**Worked example: tuning the band gap of NaCl (rock salt) through the share of Cl replaced by F**

The task in this exercise is to find the share of Cl replaced by F that brings the band gap of NaCl (rock salt) to 6.823 eV, to within 0.080 eV, using HSE06@PBE as implemented in GPAW. These values were computed on structures relaxed beforehand with PBEsol. Calculations are available only at the following settings: 0, 25, 50, 75 and 100 %.

The first run, at 100 %, gives 8.514 eV.

Our first choice was an extreme setting, and it produced a value that is too high. Only one side of the range is left to search. Running 50 % gives 7.086 eV.

The last step helped but did not go far enough. At 25 % the result is 6.878 eV.

With this result inside the tolerance, the search ends after three runs.